### Finding the biaxial strain in the (10-10) plane at which Rh2O3 (R-3c) reaches the wanted volume per atom

We look for the biaxial strain in the (10-10) plane at which Rh2O3 (R-3c) has a volume per atom of 10.74 Å³, within 0.02 Å³. All runs use PBE in Quantum ESPRESSO. The available settings are limited to -1.5, -0.75, 0, +0.75 and +1.5 %.

The first run, at +0.75 %, gives 10.97 Å³. It is known that stretching a crystal usually gives it more volume. With the value too high, the next setting is 0 %, and it gives 10.89 Å³. A linear estimate from the last two runs puts the target near -1.41 %. We run at -1.5 %, the closest available setting, and get 10.74 Å³. This is within tolerance of the target, so the search ends.

Runs to date, in order of execution:

| strain (%) | volume per atom (Å³) |
|---|---|
| 0.75 | 10.97 |
| 0 | 10.89 |
| -1.5 | 10.74 |